The question is at which pressure the lattice parameter a of Ti4O5 (I4/m) reaches 6.525 Å, within 0.006 Å. Calculations with PET-OMAD-S in UPET 0.3.1 answer it. Only the settings 0, 3, 6 and 12 GPa are available for runs.

A first run at 0 GPa gives 6.560 Å. The last result was too high. It follows from physics that pressure usually shortens the lattice parameters. The search accordingly proceeds to 3 GPa. The run gives 6.526 Å. The tolerance is met. The search concludes with two runs in total.